Adjusting biaxial strain in the (0001) plane to reach a target mean nearest-neighbour distance in Zn2CdS3 (P3m1)

Target for this search: a mean nearest-neighbour distance of 2.377 Å for Zn2CdS3 (P3m1), within 0.001 Å, set by choosing the biaxial strain in the (0001) plane. The runs are done with PBE in GPAW 26.7.0. The available settings are -2.4, -1.2, 0, +1.2 and +2.4 %, and runs at settings in between are not possible.

The first run, at 0 %, gives 2.384 Å. At present the value is too high. Physics tells us that stretching a crystal usually moves its atoms apart, so −1.2 % comes next. Its result is 2.377 Å. With this result inside the tolerance, no further runs are needed.